Target: a band gap of 0.28 eV for InGeTe3 (R-3), within 0.03 eV. The setting varied is biaxial strain in the (0001) plane, and each run uses TM in VASP. Structures come from an earlier relaxation with HSE06+D3. Only the following settings can be calculated: -4.5, -3, -1.5 and 0 %.

First run: 0.81 eV at 0 %.
An extreme setting was tried first and gave too high a value. The remaining options all lie on one side, so -3 % comes next: 0.51 eV.
A straight line through the last two runs reaches the target at about -5.3 %. The nearest available setting is -4.5 %, which gives 0.26 eV.
The run at -4.5 % gives 0.26 eV, which meets the target of 0.28 eV.